We want the biaxial strain in the (010) plane at which Li3PO4 (Pnma) has a minimum optical phonon frequency of 87.4 cm⁻¹, to within 0.5 cm⁻¹. To find it we run r2SCAN in the unnamed plane-wave code at several settings. Calculations can be done at 0, +1, +2 and +3 %, and at no other setting.

We start at 0 % and get 94.5 cm⁻¹. Because the first run already used an extreme setting and its value was too high, the search can only move in one direction. We tried +2 % next, which gives 89.0 cm⁻¹.

A linear estimate from the last two runs points to about +2.6 %. We run at the closest available setting, +3 %, and get 86.3 cm⁻¹. The search ends without a match. The target of 87.4 cm⁻¹ lies between the results for +2 % and +3 %, which are neighbouring settings, but neither result is within the tolerance. The closer one is +3 %, with 86.3 cm⁻¹. A straight line between the two results reaches the target at about +2.6 %.